The minimum direct gap of Al7Ga2As6P3 (Cm) should come to 1.47 eV, within 0.01 eV. The question is which strain along [100] under uniaxial stress achieves this, and LDA calculations in GPAW 26.7.0 settle it. The crystal structures were relaxed beforehand with PBEsol. The calculations could be run only at -4.5, -3, -1.5 and 0 %.

The first run, at 0 %, gives 1.60 eV.

Starting at one end of the range gave a value above the target. The search can now only go in one direction. It continues with -3 %. The result there is 1.48 eV.

The search ends at -3 %, with a value of 1.48 eV. It met the target after two runs.